Identification among crystals that contain zinc of a crystal with a given shear modulus

From a set of 14 crystals that contain zinc, a crystal with a shear modulus of 35.3 GPa (tolerance 0.7 GPa) is sought. The calculations are carried out with Stillinger-Weber in LAMMPS, for one candidate at a time. Earlier calculations provide the volume per atom for every candidate, as given in the following table.

```
candidate,volume per atom (Å³)
Zn3Hg5Se7S (R3m),25.6
Zn2Cd2HgSe3S2 (Cm),24.5
Zn3CdSeS3 (Cm),21.8
ZnCd4HgS6 (Cm),24.0
Zn5Te3Se2 (Cm),26.1
Zn7Se2S5 (I-4m2),20.7
Zn4Cd4Te5S3 (P3m1),27.3
Zn2Cd2Te2SeS (Pmm2),27.2
Zn3CdTe3Se (P3m1),28.1
ZnHg3Te2Se2 (Pm),29.3
Zn5Te2SeS2 (C222),24.0
Zn2CdHg7Te10 (P1),32.6
Zn3CdTeSe3 (Pmm2),25.4
Zn5CdTe3Se3 (P3m1),26.3
```

Earlier results for crystals that contain zinc show that those with a larger volume per atom mostly have a lower shear modulus. This trend guides the choice of the next candidate.

1. The first candidate is Zn2Cd2Te2SeS, whose shear modulus comes out as 27.5 GPa.
2. This lies below the target. With its smaller volume per atom of 24.0 Å³, ZnCd4HgS6 is calculated next and gives 34.8 GPa.

The result is within the tolerance, and the search ends with this crystal.